## Looking for the thickness of a film with (11-20) faces that gives NbSiC2 (R3m) the wanted mean nearest-neighbour distance

Task: tune the thickness of a film with (11-20) faces until NbSiC2 (R3m) has a mean nearest-neighbour distance of 1.8836 Å, within 0.0010 Å. All runs are PBEsol in Quantum ESPRESSO. The available settings are limited to 4.8, 6.4, 8 and 9.6 Å, and the answer must be sought among these.

First run at 8 Å: 1.9011 Å.

Too high so far. To see which direction helps, a second run at 6.4 Å: 1.8867 Å.

Right direction, not far enough yet. Next is 4.8 Å: 1.8843 Å.

That is within the tolerance, so the search stops here after three runs.